Which biaxial strain in the (0001) plane gives CoIr (NiAs type) a net spin moment per atom of 0.922 μB, to within 0.005 μB? PBE runs in VASP 6.6.1 settle this. Runs are possible only at the following settings: 0, +1.2, +2.4 and +3.6 %.

At +1.2 % the first run gives 0.884 μB. Since the value is too low and the direction is not yet known, the next run is at 0 %. It gives 0.857 μB. The last two runs give a linear estimate of about +2.9 %. At +2.4 %, the nearest available setting, the result is 0.920 μB. This matches the target of 0.922 μB within the tolerance, so the search ends after three runs.